This part of the work searches over biaxial strain in the (110) plane for SiO2 (rutile) until its minimum direct gap matches 5.41 eV to within 0.07 eV, using LDA calculations in Quantum ESPRESSO. Before these calculations, we relaxed all structures with PBEsol. Runs are only possible at 0, +1.5, +3 and +4.5 %.

We started at +4.5 % and got 3.94 eV. A value that is too low from the very end of the range narrows things down to one side. Our next run therefore used +1.5 %, and it returned 4.91 eV. A linear estimate from the last two runs points to about 0.0 %. The nearest available setting is 0 %, and it gives 5.38 eV. This meets the target of 5.41 eV within the tolerance, and the search is finished.